At what biaxial strain in the (001) plane does the volume per atom of Ni2SiGe (Pmn2_1) come to 12.876 Å³, to within 0.020 Å³? I looked for it with PET-MAD-S 1.6, run in UPET. At the moment the only settings I can compute are -1.5, 0, +1.5 and +3 %.

At 0 %, the first result is 12.601 Å³. Right now the value is too low. Since stretching a crystal usually gives it more volume, I moved to +1.5 %. The value there is 12.745 Å³. From the last two runs, a linear estimate gives about +2.9 %. The closest available choice is +3 %. The result there is 12.872 Å³. This one is within the tolerance. The search is finished.

The table below lists every run in the order it was done.

```
strain (%)  volume per atom (Å³)
0                         12.601
1.5                       12.745
3                         12.872
```